Question: at what biaxial strain in the (001) plane is the mean nearest-neighbour distance of Al3Ga3As5N (Pmm2) equal to 2.362 Å, within 0.001 Å? Method: GFN1-xTB calculations with tblite 0.8.0. Keep in mind that runs can be done at -1.6, -0.8, 0, +0.8 and +1.6 % and nowhere in between.

At 0 %, the first result is 2.352 Å. The value is too low. Since stretching a crystal usually moves its atoms apart, the next setting to try is +1.6 %, which gives 2.364 Å. Since the target falls between the runs at 0 % and +1.6 %, the next run is at +0.8 %, in between: 2.358 Å. Neither +0.8 % nor +1.6 % lands within the tolerance, although their results lie on either side of 2.362 Å. Of the two, +1.6 % comes closest, with 2.364 Å. Linear interpolation suggests the target would be met at about +1.33 %.